## Crystals that contain sodium screened for a given isotopically pure lattice thermal conductivity at 300 K

An isotopically pure lattice thermal conductivity at 300 K of 5.0 W/(m K), within 0.5 W/(m K), is looked for among 10 crystals that contain sodium. Candidates are calculated singly with PET-OMAD-S in UPET 0.3.1. The Debye temperature of each candidate, known from earlier calculations, is listed in the table below.

```
candidate            elastic Debye temperature (K)
NaLiTe (P4/nmm)                                230
NaCoO2 (R-3m)                                  643
Na2HgO2 (I4/mmm)                               287
NaPN2 (I-42d)                                  786
NaNbO3 (R3c)                                   495
Na2O (antifluorite)                            479
NaF (rock salt)                                476
NaInSe2 (R-3m)                                 243
NaTlO2 (R-3m)                                  308
NaInS2 (R-3m)                                  324
```

Previous calculations on crystals that contain sodium mostly show a higher isotopically pure lattice thermal conductivity at 300 K for those with a higher Debye temperature. The search was guided accordingly.

First, NaCoO2 is tried, giving 30.9 W/(m K). Since the value is too high, a lower Debye temperature is looked for. NaLiTe (230 K) is chosen and gives 2.1 W/(m K). The linear estimate from the last two results is a Debye temperature of about 272 K. The remaining candidate nearest to that is Na2HgO2, at 287 K, and it gave 4.5 W/(m K). Since the result lies within the tolerance of the target, the search among the crystals is ended here, after three runs.